## Finding a target electron affinity among films with (110) faces

The question here was which of the 9 films with (110) faces reaches an electron affinity of 4.329 eV to within 0.100 eV. I used PBEsol in GPAW 26.7.0 and calculated the candidates one after the other. I started from earlier calculations of the mean nearest-neighbour distance, which I collected for all candidates in this table:

| candidate | crystal structure | film | mean nearest-neighbour distance (Å) |
|---|---|---|---|
| CdS(110) | zinc blende | 8.3 Å | 2.4642 |
| Cs5Cl3F2(110) | – | 14 Å, F at the surface | 3.2253 |
| LiCl(110) | rock salt | 5.4 Å | 2.4728 |
| CsYHgSe3(110) | Cmcm | 12.2 Å | 2.7941 |
| BAs(110) | zinc blende | 8.4 Å | 2.0328 |
| SnS(110) | rock salt | 8.1 Å | 2.6330 |
| RbBr(110) | rock salt | 9.7 Å | 3.3270 |
| GePbSeS(110) | Pmn2_1 | 7.6 Å | 2.6077 |
| Rb2Ag5Br7(110) | – | 14 Å, Rb at the surface | 2.8417 |

For films with (110) faces, earlier results suggest that the electron affinity is mostly smaller when the mean nearest-neighbour distance is larger. I used this rule to pick candidates.

The search started with CsYHgSe3(110), whose electron affinity turned out to be 3.270 eV. The value was too low. I therefore picked LiCl(110), with a smaller mean nearest-neighbour distance of 2.4728 Å, and got 1.676 eV. Against my expectation, LiCl(110) moved the result away from the target. So other things besides the mean nearest-neighbour distance must play a role, and I carried on. To bring the result up, I went to BAs(110), which has a smaller mean nearest-neighbour distance (2.0328 Å). Its result was 4.843 eV. Since the result was above the target, I moved to a larger mean nearest-neighbour distance and tried CdS(110) (2.4642 Å), which gave 4.339 eV. This crystal is the one I was looking for, so the search ended there.